Matching a wanted electron affinity within films that contain lead

Out of 8 films that contain lead, which has an electron affinity of 3.178 eV, within 0.100 eV? I computed candidates one after another with HSE06 in the unnamed plane-wave code. All structures had been relaxed with PBEsol before these runs.

The band gap of every candidate is already known from previous calculations:

```
candidate,crystal structure,film,band gap (eV)
MgPbO3(11-20),R3c,10.8 Å,2.04
PbS(110),rock salt,18.8 Å,0.56
CdPbSeS(11-20),R3m,4.2 Å,2.51
Hg5Ge3Pb2S5(11-20),–,"9 Å, Pb at the surface",0.89
PbO2(100),Pbcn,5.1 Å,1.67
Sn2Pb3Te4Se(100),I4mm,8.9 Å,0.82
PbClF(100),P4/nmm,4.1 Å,4.82
BaCu2PbO3(100),–,"13 Å, Pb at the surface",1.98
```

Among films that contain lead, those with a larger band gap have mostly had a smaller electron affinity in earlier results. That guides which candidate to try. First up: Hg5Ge3Pb2S5(11-20), giving 3.382 eV. Too high. A larger band gap should help, so PbO2(100) (1.67 eV) comes next and yields 6.828 eV. PbO2(100) breaks the rule of thumb and moves away from the target. The band gap isn't everything. Since the value is too high, the next candidate is PbClF(100), whose band gap is larger (4.82 eV). Result: 2.920 eV. Fell short. Next, CdPbSeS(11-20), whose band gap is smaller at 2.51 eV, gives 3.140 eV. It matches 3.178 eV, which ends the search after four runs.